### The strain along a shortest lattice vector under uniaxial stress at which Mo2SeS3 (single layer) reaches a given electron affinity

Using PW91 in VASP, we look for the strain along a shortest lattice vector under uniaxial stress that gives Mo2SeS3 (single layer) an electron affinity of 4.07 eV, within 0.01 eV. Before these calculations were made, the structures were relaxed with PBEsol, a different method. We are restricted to the settings -1.6, -0.8, 0, +0.8 and +1.6 %, since these are the only ones for which calculations can be run.

A first calculation at 0 % yields 4.03 eV.

Since the value is too low and a single run gives no direction, a further run follows at -0.8 %. It gives 3.99 eV.

A straight line through the last two points meets the target at about +0.80 %. The nearest available setting, +0.8 %, yields 4.07 eV.

With this result inside the tolerance, the search is complete. It took three runs.